Search for a target bulk modulus among crystals that contain magnesium

Which of 9 crystals that contain magnesium has a bulk modulus of 119.66 GPa, within 5.00 GPa? The bulk modulus is calculated for one candidate at a time with MACE-MPA-0+D3(BJ) in MACE. Earlier calculations provide the mean nearest-neighbour distance for every candidate, as shown below.

```
candidate            mean nearest-neighbour distance (Å)
MgZnCdTe3 (P3m1)                                   2.731
Mg3Zn2CdO6 (P3m1)                                  1.990
Mg3ZnSi2Sn2O12 (R3)                                1.889
MgCdCl4 (P2/c)                                     2.539
MgAg2GeS4 (Aem2)                                   2.323
Mg5Zn3Se8 (R3m)                                    2.674
MgZnCd2Se4 (Pm)                                    2.540
MgAl4CdO8 (F-43m)                                  1.943
Mg4ZrGeO8 (I-4)                                    1.892
```

Among crystals that contain magnesium, a larger mean nearest-neighbour distance has mostly gone with a lower bulk modulus in earlier results. The choice of candidates follows this rule.

For MgZnCdTe3, the first candidate, the bulk modulus comes out as 44.39 GPa. Since the value is too low, MgAg2GeS4 follows, with its smaller mean nearest-neighbour distance of 2.323 Å. The result is 58.63 GPa. Too low, so the search turns to a smaller mean nearest-neighbour distance, choosing MgAl4CdO8 (1.943 Å), which gives 186.61 GPa. To lower the result, Mg3Zn2CdO6, with a larger mean nearest-neighbour distance of 1.990 Å, is calculated next: 119.08 GPa. This meets the target of 119.66 GPa within the tolerance, so the crystal is the one looked for.